**Target ionisation energy for ThSiO4 (I4_1/amd): search over the thickness of a film with (110) faces**

The ionisation energy of ThSiO4 (I4_1/amd) is to be brought to 7.241 eV, within 0.010 eV, by choice of the thickness of a film with (110) faces. Runs at several settings are calculated with r2SCAN in the unnamed code. Only the settings 5, 7.6, 10.1 and 12.6 Å can be used for the runs.

The first run is made at 12.6 Å, and 7.295 eV is obtained.

Too high a value was returned by the first run, made at an extreme setting. This left settings on a single side, of which 10.1 Å was taken next. It gave 7.272 eV.

The direction was right, but the step was too short. A run further on, at 7.6 Å, gives 7.239 eV.

The target of 7.241 eV is reached within the tolerance. No further settings were tried.